The question here is at which share of Mo replaced by Nb the lattice parameter a of Mo (bcc) reaches 3.13 Å, within 0.01 Å. I answer it with calculations using PBEsol in VASP. Runs are possible only at the following settings: 0, 25, 50, 75 and 100 %.

First run: at 25 %, the value is 3.16 Å. Too high so far. Since a single run gives no direction, a second one follows at 75 %, with 3.23 Å. A straight line through the last two runs reaches the target at about 4 %. The nearest available setting is 0 %, which gives 3.13 Å. This lies within the tolerance of the target, so the search ends here.

The runs described so far are listed below in the order in which they were done.

| share replaced (%) | a (Å) |
|---|---|
| 25 | 3.16 |
| 75 | 3.23 |
| 0 | 3.13 |